I looked among 8 crystals of space group R3m for a shear modulus of 21.11 GPa, within 1.00 GPa. The shear modulus was calculated for one candidate after another, with MACE-MPA-0 in MACE 0.3.16.

The table below lists the volume per atom of each candidate, taken from earlier calculations.

```
candidate	volume per atom (Å³)
MgTiNi2Bi2	19.66
Si9Ge5	21.34
Li2Ga2CdSn	21.60
Al5P3N2	16.43
Al2Ga3Bi2P3	25.49
Ga2In3Sb5	33.59
BaTiNi2Sb2	23.04
EuTlSeS	29.24
```

For crystals of space group R3m, earlier results indicate that a larger volume per atom mostly goes with a smaller value of shear modulus, and I chose the candidates with this in mind. A first run for EuTlSeS gives 13.51 GPa. That is too low, so I turned next to a crystal with a smaller volume per atom: Al2Ga3Bi2P3, whose volume per atom is 25.49 Å³. It gives 21.62 GPa. This is the crystal sought, with a value that matches 21.11 GPa within the tolerance.